## Finding the strain along [0001] under uniaxial stress that gives Ti4GaBiC2 (P-6m2) a target volume per atom

We want the strain along [0001] under uniaxial stress at which Ti4GaBiC2 (P-6m2) has a volume per atom of 15.05 Å³, give or take 0.01 Å³. The runs below use PBE in VASP 6.6.1. The settings available are -0.75, 0, +0.75 and +1.5 %. No other values can be run.

The first run, at 0 %, gives 14.97 Å³. The value so far is too low. Since stretching a crystal usually gives it more volume, the next setting to try is +0.75 %, and that gives 15.05 Å³. The result is within the tolerance around the target, which ends the search after two runs.